This part asks at which strain along [1-100] under uniaxial stress the band gap of BaTiO3 (P6_3/mmc) comes to 1.79 eV, with a tolerance of 0.01 eV. To answer this, calculations were run with PBE in the unnamed code. Calculations can only be carried out at the following settings: -2, -1, 0, +1 and +2 %.

The first run, at 0 %, gives 1.83 eV. This is too high, and one run alone does not show which way to go, so a second run is made at +2 %. It gives 1.79 eV. With this value inside the tolerance, the search is finished.